We determine the strain along [111] under uniaxial stress at which the transverse strain of C (diamond) reaches 0.12 % to within 0.01 %, using MS0 calculations performed with VASP. The available runs are restricted to settings of -2.4, -1.2, +1.2 and +2.4 %.

The search starts at +1.2 % and returns −0.05 %.

The current value is too low. As a crystal that is stretched in one direction usually shrinks across it, the appropriate next setting is −1.2 %, for which the calculation returned 0.06 %.

The straight line through the preceding two runs meets the target at roughly −2.5 %. At the nearest available setting, −2.4 %, the result is 0.12 %.

The value thus meets the target of 0.12 % within the stated tolerance, and the search ends here after three runs.

For reference, the complete sequence of runs is given in the following table.

<table>
<tr><th>strain (%)</th><th>transverse strain (%)</th></tr>
<tr><td>1.2</td><td>−0.05</td></tr>
<tr><td>−1.2</td><td>0.06</td></tr>
<tr><td>−2.4</td><td>0.12</td></tr>
</table>